**Controlling the density of NbW7 (P-4m2) with the strain along [100] under uniaxial stress: a worked exercise**

The task is to find the strain along [100] under uniaxial stress that brings the density of NbW7 (P-4m2) to 17.251 g/cm³, within 0.010 g/cm³. Each run is a calculation with PET-OMat-S in UPET 0.3.1. The calculations are limited to the settings -0.8, 0, +0.8 and +1.6 %.

The first run is at 0 %. It gives 17.175 g/cm³.

Physics helps here: stretching a crystal usually lowers its density. The current value is too low. So we move to -0.8 %. Its result is 17.248 g/cm³.

The value matches the target within the tolerance. The search is complete after two runs.